For SrRu2O6 (P-31m), the biaxial strain in the (10-10) plane is sought at which the density equals 5.364 g/cm³ to within 0.009 g/cm³. The runs were made in the unnamed plane-wave code with r2SCAN+rVV10. For this question, results can be obtained at -1.6, -0.8, 0, +0.8 and +1.6 % only.

A first run was made at +0.8 %, giving 5.282 g/cm³. Because stretching a crystal usually lowers its density, a value that is too low indicates on which side the next setting should lie. The run is therefore made with 0 %. It gives 5.326 g/cm³. A straight line through the last two runs reaches the target at about -0.69 %. The nearest available setting, -0.8 %, was run next and gave 5.370 g/cm³. The value is accepted, since it falls within the tolerance of the target. The search ends after three runs.